### Finding a crystal with a set defect formation energy among point defects in crystals that contain tellurium

Out of 10 point defects in crystals that contain tellurium, we wanted the one whose defect formation energy is 2.69 eV, give or take 0.10 eV. Each candidate was calculated in turn with LDA, using CP2K 2026.2.

Earlier calculations give the maximum shift of a host atom for every candidate, listed here:

```
candidate    crystal structure                                                                   defect  max. shift of a host atom (Å)
Cd4Te2SeS                 Pmm2                                              S vacancy, cell of 31 atoms                            0.8
Mo4Te2Se5S                  Pm                        Se-on-Te antisite (site 2 of 2), cell of 24 atoms                            0.0
GeTe                        Cm  Te vacancy, −1.6% biaxial strain in the (10-10) plane, cell of 31 atoms                            0.6
Bi3SbTe6                     –                        Te vacancy (site 5 of 6), sheet, cell of 19 atoms                            0.2
GaGe3BiTe6                 R3m                                        Cu interstitial, cell of 34 atoms                            0.1
Cd5Te2SeS2                 R3m                         Se-on-S antisite (site 1 of 2), cell of 30 atoms                            0.1
Sc2Ge2Te5                P-3m1                                        Ge interstitial, cell of 37 atoms                            0.2
ZnCd5Te3Se3                 Cm                               Se vacancy (site 2 of 3), cell of 35 atoms                            0.7
Cd2TeSe                  P-4m2      Te vacancy, +2% biaxial strain in the (001) plane, cell of 31 atoms                            0.9
Sn2Te2SeS                 P3m1                        Sn-on-Te antisite (site 2 of 2), cell of 24 atoms                            0.2
```

Earlier results for point defects in crystals that contain tellurium show that those with a larger maximum shift of a host atom mostly have a higher defect formation energy. That gives a sensible way to choose which candidate to try.

The first candidate is the Cu interstitial in GaGe3BiTe6, and its defect formation energy comes out at 0.50 eV. The result is below the target. I therefore moved to a crystal with a larger maximum shift of a host atom, namely the Se vacancy in ZnCd5Te3Se3 (0.7 Å), which gives 2.57 eV. Since the value falls short, the next candidate is the S vacancy in Cd4Te2SeS, whose maximum shift of a host atom of 0.8 Å is larger. The result is 2.72 eV. This crystal is the answer, since its result is within the tolerance of the target.